At which biaxial strain in the (001) plane does TiSe2O6 (P2_1/c) have a density of 3.90 g/cm³? A deviation of up to 0.01 g/cm³ is accepted. The search uses PBEsol calculations run in GPAW. Only the settings -0.8, 0, +0.8 and +1.6 % are available for runs.

The search starts at −0.8 %. The result is 3.98 g/cm³. The last result was too high. It follows from physics that stretching a crystal usually lowers its density. The search accordingly proceeds to +0.8 %. The run gives 3.93 g/cm³. A straight line through the last two runs reaches the target at about +1.76 %. The nearest available setting is +1.6 %. It gives 3.90 g/cm³. This matches the target of 3.90 g/cm³ closely enough. The search ends.